Searching crystals that contain chlorine for a wanted formation energy

There are 11 crystals that contain chlorine to choose from. We look for one with a formation energy of 0.36 eV/atom, within 0.04 eV/atom. The formation energy is calculated with PBE in Quantum ESPRESSO, one candidate at a time.

The mean nearest-neighbour distance of each candidate was calculated earlier. The next table gives these values.

```json
[
  {"candidate": "K2In2IBr2Cl", "structure": "P4mm", "mean nearest-neighbour distance (Å)": 3.27},
  {"candidate": "Pt2NCl", "structure": "P4_2", "mean nearest-neighbour distance (Å)": 2.00},
  {"candidate": "Cs3KCl4", "structure": "Pm-3m", "mean nearest-neighbour distance (Å)": 3.47},
  {"candidate": "CsSnBrCl2", "structure": "P4/mmm", "mean nearest-neighbour distance (Å)": 3.07},
  {"candidate": "Tl2BrCl", "structure": "P4mm", "mean nearest-neighbour distance (Å)": 3.42},
  {"candidate": "K2BrCl", "structure": "P4mm", "mean nearest-neighbour distance (Å)": 3.39},
  {"candidate": "NaCl", "structure": "rock salt", "mean nearest-neighbour distance (Å)": 2.85},
  {"candidate": "In4PClO4", "structure": "C2/m", "mean nearest-neighbour distance (Å)": 2.26},
  {"candidate": "Cs3BrCl2", "structure": "Immm", "mean nearest-neighbour distance (Å)": 3.54},
  {"candidate": "K2AlAgCl6", "structure": "Fm-3m", "mean nearest-neighbour distance (Å)": 2.64},
  {"candidate": "NaCl", "structure": "P6_3/mmc", "mean nearest-neighbour distance (Å)": 2.76}
]
```

For crystals that contain chlorine, earlier results link two properties. A larger mean nearest-neighbour distance mostly comes with a lower formation energy. We pick candidates with this in mind. First comes NaCl (P6_3/mmc). The calculated formation energy is -1.81 eV/atom. The last result is too low. We therefore try Pt2NCl, whose mean nearest-neighbour distance of 2.00 Å is smaller. This gives 0.38 eV/atom. The value agrees with 0.36 eV/atom within the tolerance. So this crystal is the one we wanted.